Thickness of a film with (100) faces and the electron affinity of Pb3O4 (Pbam)

The task is to find the thickness of a film with (100) faces that brings the electron affinity of Pb3O4 (Pbam) to 4.65 eV. A deviation of up to 0.02 eV is accepted. We use r2SCAN in the unnamed plane-wave code. Only the settings 6.8, 10.2, 13.6 and 17 Å are available for runs.

At 17 Å, the first run yields 4.71 eV. The search started from an extreme setting. That run gave a value that was too high. All remaining settings therefore lie on one side. The next choice was 13.6 Å, which gave 4.68 eV. This moved toward the target, but not far enough. We go further, to 6.8 Å. The result is 4.37 eV. The target lies between the results at 6.8 Å and 13.6 Å. The next run is at 10.2 Å, between the two. It gives 4.64 eV. This is close enough to the target of 4.65 eV. The search stops here.

The table shows the full set of runs in their original order.

| thickness (Å) | electron affinity (eV) |
|---|---|
| 17 | 4.71 |
| 13.6 | 4.68 |
| 6.8 | 4.37 |
| 10.2 | 4.64 |